The question addressed is which of 9 crystals of three elements has a longitudinal speed of sound of 4.6 km/s, within 0.2 km/s. The longitudinal speed of sound is calculated one candidate at a time with PET-OMat-S in UPET. Each candidate is listed below with its mean atomic mass, which was known beforehand.

| candidate | structure | mean atomic mass (u) |
|---|---|---|
| CsFeTe2 | C2/c | 111 |
| Sc5Al2N7 | R-3m | 27 |
| Ga2CoTe4 | P-42m | 101 |
| SiGe4Sn | P3m1 | 73 |
| Ni3SeO6 | R3 | 35 |
| MgTiHg6 | P-6m2 | 159 |
| Si6Ge5Sn | P31m | 54 |
| TaVC | P3m1 | 81 |
| CdNi4Ge | P-6m2 | 70 |

Earlier results for crystals of three elements show that those with a higher mean atomic mass mostly have a lower longitudinal speed of sound. This trend is used to guide the choice of candidates. A first calculation was made for Ga2CoTe4, giving 3.0 km/s. To bring the result up, a candidate with a lower mean atomic mass is needed. The next calculation is for SiGe4Sn, with a mean atomic mass of 73 u, and gives 4.6 km/s. This is the crystal that was looked for, and no further candidates are examined. In total, two runs were required.